Among 12 crystals that contain zinc, I look for one with a band gap of 6.24 eV, allowing 0.20 eV either way. Each candidate is calculated separately with PBE0@PBE in GPAW. The geometries were fixed in advance by a relaxation with PBEsol, and these calculations used them as they were.

As a guide, here is the known mean atomic mass of each candidate.

\begin{tabular}{lrr}
\hline
candidate & structure & mean atomic mass (u) \\
\hline
ZnSO4 & F-43m & 26.9 \\
ZnBeS2 & P3m1 & 34.6 \\
Zn3BeTe4 & P3m1 & 89.4 \\
Zn5CdTeSeS4 & Cm & 64.5 \\
Zn5CdSe2S4 & Cm & 60.5 \\
ZnCdSe2 & R3m & 83.9 \\
ZnBeTeSe & R3m & 70.2 \\
Zn3Cd3SeS5 & Cm & 64.4 \\
Zn2Be2Te3S & Cm & 70.5 \\
ZnCd2Te3 & I-4m2 & 112.2 \\
ZnCdF4 & Cmmm & 42.3 \\
MgZn2O3 & C2 & 33.8 \\
\hline
\end{tabular}

Earlier results for crystals that contain zinc show that those with a higher mean atomic mass mostly have a smaller band gap. I use this to guide my choice. The first candidate is Zn3BeTe4. Its band gap comes out as 3.23 eV. Since the value is too low, I choose a crystal with a lower mean atomic mass, namely ZnCdF4 at 42.3 u. Its result is 6.15 eV. With this crystal I have found the one with 6.24 eV, after two runs in all.